Calculations with HSE06 in the unnamed code were used to find the biaxial strain in the (110) plane that brings the maximum zone-centre phonon frequency without LO shift of TiCu (P4/nmm) to 311.90 cm⁻¹ within 2.00 cm⁻¹. Within this data set, the setting takes the values -3, -1.5, 0, +1.5 and +3 % only.

The initial calculation at 0 % yields 320.48 cm⁻¹.

The result lies above the target. A second run at +3 %, needed to establish the direction, gives 301.59 cm⁻¹.

From a straight line through the previous two runs, the target is expected at about +1.4 %. The next run was therefore made at +1.5 % and gives 310.82 cm⁻¹.

The result agrees with the target of 311.90 cm⁻¹ within the tolerance, so no further runs were made.